Suppose we need the band gap of MgSe (rock salt) to be 1.661 eV, within 0.010 eV. We find the strain along [111] under uniaxial stress that achieves this by calculating with PBEsol+D3 in GPAW at one setting after another. The calculations can only be run at the following settings: -3, -2, -1 and 0 %.

A first run at -1 % returns 1.736 eV. The result lies above the target, but from a single run the right direction is unknown. A run at -2 % gives 1.656 eV. The value is within the tolerance, which completes the search after two runs. To reach 1.661 eV exactly, one would need about -1.94 %, as interpolation between the runs shows.